Finding the biaxial strain in the (001) plane that gives SrS (rock salt) a target density

The task was to determine at which biaxial strain in the (001) plane SrS (rock salt) has a density of 3.802 g/cm³ to within 0.010 g/cm³. I answered it with PBE+D3(BJ) runs in GPAW. In this setup, runs are possible only at -1.5, -0.75, 0, +0.75 and +1.5 %.

I began with a run at -0.75 %, which gave 3.747 g/cm³.

At this point the result is too low. I know that stretching a crystal usually lowers its density, so the next setting to try is -1.5 %. It gave 3.796 g/cm³.

With 3.796 g/cm³ at -1.5 %, the target of 3.802 g/cm³ is met after two runs.